Screening of crystals that contain tellurium for a target density

The density of 10 crystals that contain tellurium is computed candidate by candidate at the PBE level in VASP until a value of 7.096 g/cm³ within 0.100 g/cm³ is obtained. Known values of the mean atomic mass are given for all candidates in the following table.

```
candidate          mean atomic mass (u)
Al3Te3H2 (Pm-3m)                     58
GeSb2Te4 (P1)                       118
Sn2Sb3Te2 (R-3m)                    123
TaBiTe4 (Cmmm)                      150
Cd2HgTe3 (I-4m2)                    135
Mg3Cd2Te5 (I-4m2)                    94
Mo5Te (F-43m)                       101
TiNb2Te4 (R-3m)                     106
Mg5Te2 (R3m)                         54
RbTe2 (fluorite)                    114
```

Candidates are selected on the basis that, for crystals that contain tellurium, earlier results mostly link a higher mean atomic mass with a higher density.

The search begins with Mo5Te, for which a density of 9.773 g/cm³ is calculated.

As the result is too high, Mg5Te2 is calculated next, its mean atomic mass of 54 u being lower. It yields 3.422 g/cm³.

As the result is too low, Mg3Cd2Te5 is calculated next, its mean atomic mass of 94 u being higher. It yields 4.417 g/cm³.

The search was concluded without a match. Based on the results obtained and the selection rule applied, the sought crystal is expected to have a mean atomic mass between 94 u and 101 u, but no untried candidate falls within this interval. The closest result, 9.773 g/cm³, was obtained for Mo5Te.